Target: a mean nearest-neighbour distance of 2.472 Å for TiFe2Sn (Heusler), within 0.030 Å, reached by adjusting the share of Sn replaced by C. Each run is an LDA calculation in the unnamed plane-wave code. No settings other than 0, 25, 50, 75 and 100 % are available for runs.

The search begins at 0 %, which gives 2.556 Å.

An extreme setting was used first and produced a result above the target. Only one side of the range is left to search. 50 % gave 2.394 Å.

The last two runs, joined by a straight line, point to about 26 %. At 25 %, the nearest available, 2.419 Å is obtained.

The results of 0 % and 25 %, two neighbouring settings, lie on either side of 2.472 Å. Neither is within the tolerance, so no setting is found. The nearer result is that of 25 %, 2.419 Å. Interpolating linearly gives an estimate of about 15 %.